This section searches 13 crystals of space group I-4 for one whose band gap is 4.180 eV, within 0.200 eV. Each candidate is calculated in turn with PBE in CP2K. The crystal structures had been relaxed with PBEsol before these calculations.

The candidates are listed below together with their known mean atomic masses.

```
candidate   mean atomic mass (u)
ZrSi2GeO8                   29.0
BPO4                        17.6
Cu2ZnSnS4                   54.9
HfMo2SiO8                   43.9
HfSi4GeN8                   34.0
ZrHfVGeO8                   43.4
AlGa4P5                     46.1
LiZnPO4                     23.9
BaSrWMoO8                   52.7
ZrHfTiGeO8                  43.2
AlPO4                       20.3
GaPO4                       27.4
CaCdMo2O8                   39.4
```

Since earlier results for crystals of space group I-4 show that those with a higher mean atomic mass mostly have a smaller band gap, the mean atomic mass of each candidate offered a guide to where its band gap would lie.

The first result is that of ZrSi2GeO8: 2.459 eV. The result lies below the target. The next candidate therefore has a lower mean atomic mass: AlPO4, at 20.3 u, which gives 5.693 eV. A straight line through the last two results puts the target at a mean atomic mass of about 24.4 u. Of the candidates left, LiZnPO4 comes nearest (23.9 u), and it gives 4.306 eV. This crystal is the one that was looked for, and the search ends after three runs.